We want to find the strain along [0001] under uniaxial stress at which CoNiTe2 (P-3m1) has a volume per atom of 18.055 Å³, give or take 0.020 Å³. To get there we run SevenNet-l3i5 calculations in SevenNet 0.13.0. The list of possible settings is short: -2, -1, 0, +1 and +2 %. Nothing outside that list can be run.

We begin at 0 %, which gives 17.989 Å³. The value so far is too low. We know that stretching a crystal usually gives it more volume, so the next setting should be on the side this points to. That is +1 %, and it gives 18.064 Å³. This result is close enough to the target of 18.055 Å³, which ends the search.